The aim was to find the strain along [001] under uniaxial stress at which the volume per atom of La2YScBe4O10 (P1) reached 10.58 Å³, within 0.01 Å³. This was done with PBEsol calculations in VASP 6.6.1. Runs could be performed only at -3, -2, -1 and 0 %.

At 0 %, the first run gave 10.65 Å³. The value so far was too high. Since stretching a crystal usually gives it more volume, the next run used −2 %, which gave 10.51 Å³.

A straight line through the last two runs reached the target at about −1.0 %. The nearest available setting was −1 %, which gave 10.58 Å³. This was within the tolerance, and the search ended there.